Calculations with r2SCAN in GPAW were used to find at which pressure the band gap of ZnS (zinc blende) came to 2.852 eV, within 0.020 eV. Only the settings 0, 2, 4 and 6 GPa were open to calculation.

At 0 GPa, the starting point, the result was 2.735 eV.

The first run, at an extreme setting, had fallen short of the target. With only one direction open, 2 GPa came next. Its result was 2.847 eV. The target of 2.852 eV was thereby met within the tolerance, and the search ended after two runs.